Setting the in-plane stress of W2MoSi3Ge3 (I4mm) by biaxial strain in the (001) plane

The question is at which biaxial strain in the (001) plane the in-plane stress of W2MoSi3Ge3 (I4mm) reaches -8.0 GPa, within 1.0 GPa. I answered it with r2SCAN calculations in VASP. I can only run it at -2, -1, +1 and +2 %.

The first run, at -2 %, gives -10.2 GPa.

The current value is too low. The relevant fact here is that more stretching needs more tensile stress. Following it, the next setting is -1 %. That run gives -4.9 GPa. The search ends without a match. The results for -2 % and -1 % bracket -8.0 GPa, and there is no setting between these two. Still, neither is close enough. I would report -2 %, which gives -10.2 GPa and is the closer of the two. A linear estimate puts the crossing at about -1.6 %.